### Target minimum direct gap search across crystals that contain aluminium

Goal: find which of 12 crystals that contain aluminium has a minimum direct gap of 0.74 eV, within 0.06 eV. We calculate the minimum direct gap one candidate at a time with PBEsol+D3(BJ) in GPAW. Before these calculations, another method, r2SCAN, relaxes the crystal structures.

For guidance we list the known mean atomic mass of each candidate:

| candidate | structure | mean atomic mass (u) |
|---|---|---|
| GaAlP2 | I-42d | 39.7 |
| AlGaIn2S5O | Cm | 50.3 |
| AlIn2P3 | Cc | 58.3 |
| Al4GaAs5 | I-4 | 55.2 |
| Al2Ga2InAs5 | Cm | 68.3 |
| Al2InP3 | P3m1 | 43.6 |
| Al2BAsP2 | I-4m2 | 33.6 |
| Al4GaP5 | I-4 | 33.3 |
| AlGaIn2As4 | P-42m | 78.3 |
| Al4Sb2AsP | Pm | 57.2 |
| Al6AsP5 | Cm | 32.6 |
| Al2Ga4As3P3 | P1 | 54.2 |

Within crystals that contain aluminium, earlier results show that a higher mean atomic mass mostly means a smaller minimum direct gap. The search relies on this rule for these crystals only.

We start with GaAlP2 and get 1.49 eV. Too high. We pick AlIn2P3 with a higher mean atomic mass of 58.3 u and obtain 1.35 eV. Above target, so a higher mean atomic mass is next: AlGaIn2As4 (78.3 u) gives 0.22 eV. A straight line through the last two results puts the target at a mean atomic mass of about 69.1 u. Of the candidates left, Al2Ga2InAs5 comes nearest (68.3 u) and gives 0.74 eV. This crystal fits 0.74 eV, so the search closes after four runs.